A sequence of runs with PBE in VASP 6.6.1 is carried out to identify the share of Pb replaced by Sn at which the volume per atom of LaPb3 (Cu3Au type) equals 27.9 Å³ within 0.1 Å³. The settings considered here are restricted to 0, 33.3, 66.7 and 100 %.

The first run, at 66.7 %, yields 28.9 Å³. Since the value is too high and the direction of change is not yet known, a second calculation is carried out at 0 %, yielding 30.8 Å³. The last step went in the wrong direction, so 100 %, on the other side, is tried next. It gives 27.9 Å³. With this value, the target of 27.9 Å³ is met within the tolerance, so the search was ended after three runs.